# A crystal with a chosen minimum direct gap, picked from crystals that contain aluminium

Question: which of 11 crystals that contain aluminium has a minimum direct gap of 2.929 eV, within 0.100 eV? The minimum direct gap is calculated with PBEsol in GPAW 26.7.0, one candidate at a time. Before these calculations, all structures had been relaxed with PBE. The mean atomic mass is known for all candidates and is given here.

```
candidate    structure  mean atomic mass (u)
Al2InP2N         I-4m2                 40.79
LaScAlBiO6          R3                 51.58
TaAlSn2O6       P4/mmm                 54.13
AlGaIn2P4         P3m1                 56.28
LaAlO3            P3m1                 42.78
Al3Ga2As3P2         Cm                 50.71
YAl4N5            I4/m                 26.69
Al2Ga3InAs6         Cm                 68.96
YAl2Ga2N5           Cm                 35.24
TaAlO4           P-4m2                 45.32
AlGa2N3           P3m1                 34.74
```

For crystals that contain aluminium, earlier results indicate that the minimum direct gap is mostly smaller where the mean atomic mass is higher. The search uses this to decide which candidate to try. The first candidate is LaScAlBiO6. Its minimum direct gap is 2.546 eV. Too low, so the search moves to a lower mean atomic mass. TaAlO4 has 45.32 u and gives 2.916 eV. That matches 2.929 eV. Search done after two runs.